Screening crystals of three elements for a chosen density

Let's find a crystal among 14 crystals of three elements whose density is 3.28 g/cm³, within 0.30 g/cm³. We run GPAW 26.7.0 with PBEsol on one candidate at a time.

The mean atomic mass is known for each crystal on the list:

```
candidate,structure,mean atomic mass (u)
Na6BiP,R-3m,47
Hf2NbO6,P-3m1,61
K2AgAs,Cmcm,65
TiNiSi2,P4/mmm,41
Pd3Pb2Se2,R-3m,127
ZrNbCl6,Fm-3m,50
AlGa5As6,P3m1,69
NaPbAs,P4/nmm,102
YAl8Fe4,I4/mmm,41
MgZnS2,Cm,38
BeHg3S4,P-43m,92
InAu2Sn,P-6m2,157
Zn4Te3Se,I-42m,90
MnCrTe2,Pmma,91
```

Among crystals of three elements, earlier results show that a higher mean atomic mass mostly comes with a higher density. This guides which candidate we try next.

We start with YAl8Fe4, and its density comes out as 4.73 g/cm³.

The result exceeds the target. The next choice, MgZnS2, has a lower mean atomic mass of 38 u and gives 3.06 g/cm³.

That matches the target of 3.28 g/cm³, and we can stop after two runs.